## Finding the thickness of a film with (110) faces that gives ZnBeO2 (I-42d) a chosen ionisation energy

At what thickness of a film with (110) faces is the ionisation energy of ZnBeO2 (I-42d) equal to 7.822 eV, within 0.005 eV? HSE06@PBE calculations in GPAW give the answer. Structures had been relaxed with PBEsol before these calculations. The available settings are 4.5, 6, 7.5 and 9 Å, and no others can be run.

The search starts at 7.5 Å, with a result of 7.732 eV. That is too low, and one run does not show which way to go. A second run at 6 Å gives 7.729 eV. The last step moved away from the target, so the search turns to 9 Å on the other side. It gives 7.821 eV. This is within the tolerance of the target, so the search ends.